Screening crystals that contain zirconium for a target value of the bulk modulus

From 13 crystals that contain zirconium, a crystal is to be identified whose bulk modulus is 133.0 GPa, within 7.0 GPa. The bulk modulus is obtained one candidate at a time from PET-OMat-S calculations in UPET.

The values of volume per atom from earlier calculations are collected in the following table.

```
candidate,volume per atom (Å³)
ZrTaV2Si8 (C222),14.30
ErZrHf2 (Pmm2),24.16
ZrHfTi2Si8 (C222),15.40
ZrTiNb2B8 (Cmmm),9.39
ZrHf2TiN4 (P2/m),11.35
Sr2ZrCrO6 (P4/mmm),13.20
BaZrO3 (cubic perovskite),15.19
ZrHf2Ti2N5 (R3m),10.96
ZrCo6Si5Ge (P6mm),12.24
ZrPt2SnS8 (C2/m),22.28
ZrHfN2 (R3m),15.07
Zr2Nb2CrC5 (R-3m),11.49
ZrCoP (half-Heusler),15.36
```

The choice is guided by earlier results for crystals that contain zirconium: where the volume per atom is larger, the bulk modulus mostly takes a smaller value.

Starting with ZrTaV2Si8, the calculated bulk modulus is 159.6 GPa. To lower the result, the search moves to a larger volume per atom: ZrHfTi2Si8, with 15.40 Å³, gives 128.6 GPa. This crystal therefore satisfies the condition, and the search ends after two runs.